# Finding the biaxial strain in the (001) plane at which Mg2ZnCdS4 (I-42m) attains a target density

To find the biaxial strain in the (001) plane that gives Mg2ZnCdS4 (I-42m) a density of 3.335 g/cm³ within 0.003 g/cm³, I ran a series of LDA calculations with CP2K. I could run the calculations only at the following settings: -2.4, -1.2, 0, +1.2 and +2.4 %.

The starting point was -2.4 %, where the value came out as 3.419 g/cm³. It is known that stretching a crystal usually lowers its density. Because the current value was too high, this pointed to 0 % as the next setting, and the run there gave 3.364 g/cm³.

From a straight line through the previous two runs, I estimated about +1.3 %. The nearest setting available was +1.2 %, where the value came out as 3.344 g/cm³. The direction was correct, the distance not. At +2.4 %, further along, the result was 3.328 g/cm³. The search ended without a match. The target of 3.335 g/cm³ falls between the results for the neighbouring settings +1.2 % and +2.4 %, but both lie outside the tolerance. I report +2.4 % as the closest, at 3.328 g/cm³, and linear interpolation places the target near +1.9 %.